Which of 9 crystals that contain iron had a density of 13.4 g/cm³, within 0.1 g/cm³? To find out, we calculated the density of one candidate at a time, using MACE-MPA-0 in MACE. The mean atomic mass of each candidate was known beforehand and is listed below.

| candidate | structure | mean atomic mass (u) |
|---|---|---|
| Fe3NiB4 | Imm2 | 34 |
| HfMnFe4O8 | F-43m | 42 |
| FeNiSi2 | P2_1 | 43 |
| VFeN2 | P-4m2 | 34 |
| FeNiP | P-62m | 49 |
| MnFe2Co9 | P4/mmm | 58 |
| Fe2W | P6_3/mmc | 99 |
| MnFe | P4/mmm | 55 |
| Ta5NbFe2S12 | P321 | 75 |

From earlier results we knew that, for crystals that contain iron, the density mostly rose with the mean atomic mass. So when we needed a higher density, we looked at candidates with a higher mean atomic mass. We started with FeNiSi2. Its density was 6.6 g/cm³. Since the value was too low, the next candidate needed a higher mean atomic mass. We took Fe2W (99 u), which gave 13.4 g/cm³. The value lay within the tolerance, so this crystal was the one, and the search was complete after two runs.